A crystal with a chosen band gap among crystals of three elements

Which of these 15 crystals of three elements comes to a band gap of 1.352 eV, within 0.100 eV? Each is calculated in turn with PBE using GPAW. All structures were taken after a relaxation with PBEsol. The mean atomic mass of each candidate is already known and listed below.

```
candidate  structure  mean atomic mass (u)
Fe2CoNi5      P4/mmm                 58.01
Zn6SeS5         P3m1                 52.63
MgGeO3          Cmcm                 28.99
Al3InAs4          Cc                 61.93
YNbO4          I-4m2                 40.97
CuAg2Sn           Pm                 99.50
Li8TiO6          R-3                 13.29
Co3Au3Sn2      P-6m2                125.64
HfNb2C      P6_3/mmc                 94.08
AlCuTe2        I-42d                 86.43
TaNbP2           P-6                 83.95
CoNi3B4           Pm                 34.78
BaSnO2        P2_1/c                 72.01
Sc4N3F3           C2                 27.88
Ta3WMo3          R3m                144.93
```

Earlier results for crystals of three elements show that those with a higher mean atomic mass mostly have a smaller band gap. This guides the choice among the candidates.

First comes Ta3WMo3, whose band gap is 0.000 eV. This is too low, so a crystal with a lower mean atomic mass is next: CuAg2Sn, with 99.50 u. It gives 0.000 eV. To raise the result, we choose Zn6SeS5, whose mean atomic mass of 52.63 u is lower. The calculation gives 1.667 eV. A straight line through the last two results puts the target at a mean atomic mass of about 61.49 u. Of the remaining candidates, Al3InAs4 comes nearest, with 61.93 u, and it gives 1.302 eV. That settles the search: this crystal is the one wanted.